To find the biaxial strain in the (001) plane at which NiO2 (Fd-3m) has a density of 4.79 g/cm³ (within 0.01 g/cm³), calculations were run with PBE using VASP. Calculations exist at -3, -2, -1 and 0 %. Settings in between were not run.

The search starts at 0 %, where the result is 4.73 g/cm³.
At this point the value is too low. The search continues on the side given by the fact that stretching a crystal usually lowers its density, which leads to -1 % and a result of 4.78 g/cm³.
This is within the tolerance, and the search ends after two runs.